Question: at which share of Cs replaced by Ag does the lattice parameter a of CsCl (rock salt) reach 6.8672 Å, within 0.0700 Å? I answer it with PBEsol calculations in GPAW 26.7.0. The settings available to me are 0, 25, 50, 75 and 100 %, and no others.

First run at 100 %: 5.4452 Å. Result of the first run too low, and that run used the extreme setting at its end of the range. So I can only move one way. 75 % gives 5.8995 Å. A straight line through the last two runs reaches the target at about 22 %. The nearest available setting is 25 %, which gives 6.6187 Å. Taking the last two points as a straight line puts the target at roughly 8 %, so I go to 0 %, the nearest setting. It gives 6.8914 Å. That is within the tolerance, so I stop here after four runs.